Using PBEsol in VASP, we search for the biaxial strain in the (0001) plane at which Zn3CdSeS3 (R3m) has a band gap of 1.31 eV, to within 0.02 eV. Calculations are available only at 0, +1, +2 and +3 %.

The first run, at +2 %, gives 1.22 eV. This is below the target, and a single run does not show which way to move, so a second run is made at +1 %. It gives 1.32 eV.

This result lies within the tolerance, which ends the search after two runs. By interpolating between the runs, we estimate that exactly 1.31 eV corresponds to about +1.10 %.